This entry records a search among 10 crystals that contain tin for an effective electron mass of 0.179 mₑ, within 0.030 mₑ. I run HSE06 in the unnamed code for one candidate at a time.

Below is the band gap of each candidate, taken from earlier calculations.

```
candidate         band gap (eV)
Si2GeSn3N8 (Cm)            2.47
Li6SiSn2F18 (P3)           8.21
Si3Sn3N8 (Cc)              2.91
SrSnO3 (Pnma)              3.60
Zn2Sn2Sb3P (C2)            0.58
Si3Sn3N8 (Imm2)            2.87
Zn2Sn2SbP3 (C2)            1.06
ZnSnSbP (Cc)               0.88
Li6Si2SnF18 (P3)           8.67
ZrSnPb2O6 (Pmm2)           3.86
```

In earlier results for crystals that contain tin, the band gap and the effective electron mass mostly rise together, with a larger band gap usually meaning a larger effective electron mass. This guides my choice.

1. My first calculation is for ZnSnSbP. The result is 0.062 mₑ.
2. To bring the value up I go to a larger band gap: Zn2Sn2SbP3 at 1.06 eV gives 0.091 mₑ.
3. The value falls short, so the next candidate is Si2GeSn3N8, with the larger band gap of 2.47 eV. I get 0.277 mₑ.

This entry ends the search. Judging by the computed values and the rule I followed, the target crystal would need a band gap from 1.06 eV to 2.47 eV. I could not find an untried candidate within those bounds. Of all results, Zn2Sn2SbP3's 0.091 mₑ was the closest.